### Thickness of a film with (100) faces needed for a chosen ionisation energy in AlGaO3 (C2/m)

I want the thickness of a film with (100) faces at which the ionisation energy of AlGaO3 (C2/m) reaches 6.844 eV, within 0.010 eV. I calculate it with revPBE in SIESTA 5.4.2. The geometries come from an earlier PBE relaxation. Runs are possible at 5.2, 10.4, 15.7 and 20.9 Å only.

At 15.7 Å the result is 6.798 eV.

Too low. One run does not show which way to go, so I try 20.9 Å. It gives 6.840 eV. This is close enough to 6.844 eV. The search ends after two runs.